Calculations with AM05 in VASP were used to find the share of Zr replaced by Ti at which ZrRe2 (P6_3/mmc) attains a density of states near the Fermi level of 1.12 states/eV per atom, within 0.01 states/eV per atom. Prior to these calculations, the structures were relaxed with r2SCAN. No settings other than 0, 25, 50, 75 and 100 % can be used in the calculations.

The first run, at 0 %, gave 0.95 states/eV per atom. With the first run placed at the end of the range and its value found to be too low, the settings on one side were excluded. The calculation at 25 % followed and gave 1.00 states/eV per atom. A linear estimate from the last two runs places the target near 85 %. The run was made at 75 %, the closest setting available, and gave 1.08 states/eV per atom. A straight line through the last two runs reaches the target at about 100 %. The nearest available setting, 100 %, gave 1.12 states/eV per atom. This lies within the tolerance, and the search was ended after four runs.